The task is to find the pressure at which the mean nearest-neighbour distance of Au2Bi (P6_3/mmc) reaches 2.8807 Å, within 0.0005 Å. This is answered by calculations with PBE+D3 in VASP 6.6.1. A run may be performed at each of the settings 0, 0.5, 1 and 1.5 GPa, but at no other setting.

Starting at 1 GPa, the calculation gives 2.8772 Å. It is known that pressure usually brings the atoms closer together. As the value so far is too low, the next setting lies on the side this indicates, and the run at 0 GPa gives 2.8841 Å. The straight line through the two most recent results meets the target at roughly 0.49 GPa. At 0.5 GPa, the nearest setting available, the result is 2.8806 Å. With 2.8806 Å at 0.5 GPa, the target of 2.8807 Å is met. In total, three runs were needed.